Finding the biaxial strain in the (001) plane at which CoNi5 (C2/m) reaches a wanted in-plane stress

Using LAMMPS 22 Jul 2025 with MEAM, we search for the biaxial strain in the (001) plane at which the in-plane stress of CoNi5 (C2/m) equals 3.81 GPa, allowing 0.80 GPa. Runs can be performed at -2, -1, +1 and +2 %, but not at any intermediate setting.

The first calculation, at -1 %, yields -4.36 GPa.

The result so far is too low. Since more stretching needs more tensile stress, we move to +1 %, which gives 3.77 GPa.

The result falls within the tolerance, and no further runs are needed.